For KI (NiAs type), the pressure is sought at which the maximum zone-centre phonon frequency without LO shift equals 136.1 cm⁻¹ to within 2.0 cm⁻¹. The calculations use MACE-MPA-0 in MACE. Calculations are possible at 0, 1, 2 and 3 GPa and at no other settings.

The first run, at 0 GPa, gives 129.1 cm⁻¹. Since the first run was made at an extreme setting and returned a value that was too low, the search can continue in one direction only. The next run used 2 GPa and gave 151.4 cm⁻¹. Drawing a straight line through the last two results places the target at about 0.6 GPa. The run is made at 1 GPa, the nearest setting, and gives 136.0 cm⁻¹. With 136.0 cm⁻¹ at 1 GPa, the target of 136.1 cm⁻¹ is met after three runs.